## Finding the biaxial strain in the (11-20) plane at which GdS (rock salt) reaches a target density of states near the Fermi level

We want the biaxial strain in the (11-20) plane at which GdS (rock salt) has a density of states near the Fermi level of 0.74 states/eV per atom. A tolerance of 0.01 states/eV per atom is allowed. The runs use PBEsol in VASP. Runs are possible only at -3, -1.5, 0 and +1.5 %.

We start at 0 %. The result is 0.85 states/eV per atom. This is too high. One run does not show which way to go. So a second run is made at +1.5 %. It gives 0.91 states/eV per atom. Draw a straight line through the last two points. It hits the target near -2.7 %. The next run is at -3 % and gives 0.74 states/eV per atom. This meets the target of 0.74 states/eV per atom. The search took three runs.

The table lists all runs described above, in the order they were made.

\begin{tabular}{lr}
\hline
strain (\%) & DOS within 0.4 eV of the Fermi level (states/eV per atom) \\
\hline
0 & 0.85 \\
1.5 & 0.91 \\
-3 & 0.74 \\
\hline
\end{tabular}